## Searching crystals that contain cadmium for a given elastic constant C12

We seek, among 15 crystals that contain cadmium, one with an elastic constant C12 of 108 GPa (tolerance 4 GPa). Candidates are calculated one by one with SevenNet-0 in SevenNet. Earlier calculations give the volume per atom of each candidate, listed below.

```
candidate,volume per atom (Å³)
CaZn6CdS8 (P-42m),22.2
MgHfCdGeO6 (R3),11.4
Zn3CdS4 (P-43m),21.6
CdFe (P6/mmm),18.7
Mg5Cd2O7 (I4/mmm),11.1
Cd3PbS4 (R3m),28.2
Cd2TeSe (R3m),33.1
Cd3HgSe2S2 (P3m1),28.3
Ti2MnCdO6 (R3),11.7
Zn2Cd2TeSe3 (P3m1),28.2
CdPtF6 (R-3m),17.1
MgZrCdGeO6 (R3),11.6
MgZn2Cd3Se2S4 (P3m1),24.9
CdPbO3 (R-3),14.7
CsCdCl3 (cubic perovskite),30.5
```

For crystals that contain cadmium, earlier results show the elastic constant C12 is mostly lower where the volume per atom is larger. That points the way.

1. Candidate 1 is Cd3PbS4, with an elastic constant C12 of 41 GPa.
2. Below target, so the next candidate has a smaller volume per atom. This is CdPtF6, at 17.1 Å³, giving 10 GPa.
3. For CdPtF6 the value moved the wrong way, so the volume per atom is clearly not the only factor. The search carries on. Since the value falls short of the target, we choose a smaller volume per atom: Mg5Cd2O7 (11.1 Å³), which gives 105 GPa.

This crystal therefore meets the requirement, which ends the search.